Crystals that contain selenium: a search on band gap

Which of 8 crystals that contain selenium gives a band gap of 0.4 eV? We accept results within 0.1 eV. Calculations use PBE0 in the unnamed plane-wave code, one candidate at a time.

The table below shows the mean nearest-neighbour distance for each candidate. These values come from earlier calculations.

| candidate | structure | mean nearest-neighbour distance (Å) |
|---|---|---|
| GaCuSe2 | I-42d | 2.429 |
| ZnHgSe2 | Cm | 2.522 |
| ZnSe | wurtzite | 2.465 |
| InCuSe2 | I-42d | 2.490 |
| CuBSe2 | I-42d | 2.160 |
| HgSe | wurtzite | 2.669 |
| Bi2SeO2 | I4/mmm | 2.503 |
| AlCuSe2 | I-42d | 2.412 |

We pick candidates using earlier results for crystals that contain selenium. In that group, a larger mean nearest-neighbour distance mostly means a smaller band gap.

First up is GaCuSe2, with a band gap of 2.0 eV. Above target. The next choice is ZnHgSe2, with a larger mean nearest-neighbour distance of 2.522 Å. Its result is 1.5 eV. This is too high. So we pick a crystal with a larger mean nearest-neighbour distance: HgSe, at 2.669 Å. It gives 0.4 eV. This crystal matches the target within the tolerance. The search is done.